# Searching crystals that contain tantalum for a target elastic constant C11

The question here is which of the 12 crystals that contain tantalum comes to an elastic constant C11 of 656.44 GPa, to within 20.00 GPa. Calculations are done one candidate at a time, with PET-OMat-S in UPET.

The candidates and their mean nearest-neighbour distances, as obtained in earlier calculations, are as follows:

| candidate | structure | mean nearest-neighbour distance (Å) |
|---|---|---|
| Ta4W3 | R-3m | 2.77 |
| Ta4Co4NiRu | P4/mmm | 2.61 |
| TiTa4NbC6 | P3m1 | 2.22 |
| TaWSiC | R3m | 2.28 |
| TaV5N6 | P-6m2 | 2.09 |
| TaAgN2 | R-3m | 2.11 |
| Sc2TaNbN4 | P-6m2 | 2.22 |
| TaCrMo4N6 | P3m1 | 2.15 |
| TaNb2CN2 | P3m1 | 2.24 |
| TaFeSb | half-Heusler | 2.58 |
| TaCoPtRu | P4mm | 2.62 |
| TaV4N5 | P-6m2 | 2.09 |

Earlier results for crystals that contain tantalum show that those with a larger mean nearest-neighbour distance mostly have a lower elastic constant C11, and this guided the choice of candidates. First candidate: TaCoPtRu, 215.98 GPa. As the result falls short of the target, the next candidate has a smaller mean nearest-neighbour distance. TaV5N6 (2.09 Å) yields 665.34 GPa. That matches 656.44 GPa closely enough, so the search stops after two runs.